We want to find the pressure at which Ti2NiMo3 (P3m1) has a density of 8.624 g/cm³, to within 0.020 g/cm³. The calculations are done with PET-OMAD-S in UPET. Each run must use one of the settings 0, 2.5, 5 and 10 GPa. Other settings are not available.

We begin with 0 GPa, which yields 8.227 g/cm³. Known from physics: pressure raises the density. With the current value too low, the search moves to 2.5 GPa and obtains 8.335 g/cm³. A straight line through the last two runs reaches the target at about 9.2 GPa. The nearest available setting is 10 GPa, which gives 8.633 g/cm³. Since this value is within the tolerance, we stop here, after three runs.